We searched for the strain along [001] under uniaxial stress that brings the transverse strain of ZnSiO3 (Cm) to 0.44 % within 0.08 %, using rigid-ion Morse in LAMMPS 22 Jul 2025. We can run at -2, -1, +1 and +2 % and at no other setting.

The first run, at +1 %, gives -0.36 %.

So far the result is too low, and a crystal that is stretched in one direction usually shrinks across it. The search therefore moves to -1 %, with 0.41 %.

This lies close enough to the target of 0.44 %, and the search is complete after two runs.